## Looking through crystals that contain molybdenum for the right formation energy

The task here is to pick out, from 12 crystals that contain molybdenum, one with a formation energy of -0.295 eV/atom to within 0.030 eV/atom. The formation energy is calculated one crystal after another, using PBE+D3(BJ) in GPAW 26.7.0. The table lists the volume per atom of each candidate, known from previous calculations.

\begin{tabular}{lrr}
\hline
candidate & structure & volume per atom (Å³) \\
\hline
Mo2TeSe3 & P-3m1 & 20.7 \\
Re2Mo2Se3S5 & Pm & 17.8 \\
ReMoSn2S8 & P3m1 & 19.5 \\
TaMoTe2Se2 & P-6m2 & 22.3 \\
WMoSe4 & Pmma & 19.8 \\
W3MoTe5Se3 & Pm & 22.9 \\
Mo2Se3S & C2/m & 19.1 \\
Mo2PSe2 & R-3m & 18.1 \\
WMoS4 & Pmmn & 17.3 \\
TiW2MoS8 & P3m1 & 17.5 \\
ReMo2S6 & Cm & 17.0 \\
Mo2SeS3 & P2/m & 17.9 \\
\hline
\end{tabular}

For crystals that contain molybdenum, previous results show the formation energy is mostly higher where the volume per atom is larger. We use this to pick the next candidate.

1. Candidate 1 is Re2Mo2Se3S5, with a formation energy of -0.602 eV/atom.
2. The result is below the target, so the next candidate should have a larger volume per atom. WMoSe4 has 19.8 Å³ and comes out at -0.625 eV/atom.
3. With WMoSe4, the result moved off target despite its volume per atom. The search goes on. Because the last result was too low, TaMoTe2Se2, with a larger volume per atom of 22.3 Å³, was calculated next and gave -0.441 eV/atom.
4. Too low. Going to a larger volume per atom, I picked W3MoTe5Se3 (22.9 Å³), which gives -0.274 eV/atom.

This crystal fits the target of -0.295 eV/atom. The search ends here.